At which biaxial strain in the (111) plane does the minimum direct gap of AlSb (zinc blende) reach 1.54 eV, within 0.01 eV? I answer this with PBEsol calculations in PySCF. Before these calculations, I relaxed the crystal structures with r2SCAN. In this workflow I am limited to the settings -2, -1, 0, +1 and +2 %.

The run at +1 % comes first and gives 1.27 eV. Too low so far. I need a second point to see the direction, and the run at 0 % gives 1.46 eV. The last step went the right way but not far enough, so I run further on at -1 %. It gives 1.52 eV. The direction was right, but the step fell short, so the next run is at -2 %. It yields 1.54 eV. That is within the tolerance, so the search stops here.